We look for the share of Se replaced by Te at which the formation energy of GaInSe2 (I4/mcm) reaches −0.4717 eV/atom, within 0.0100 eV/atom, and answer this with PET-OMAD-S calculations in UPET. At present the workflow accepts just the settings 0, 25, 50, 75 and 100 %.

At 50 %, the first calculation yields −0.3566 eV/atom. This is too high, and one run does not show which way to go, so we make a second run at 0 %. It gives −0.4692 eV/atom. That meets the tolerance, and the search for −0.4717 eV/atom ends here.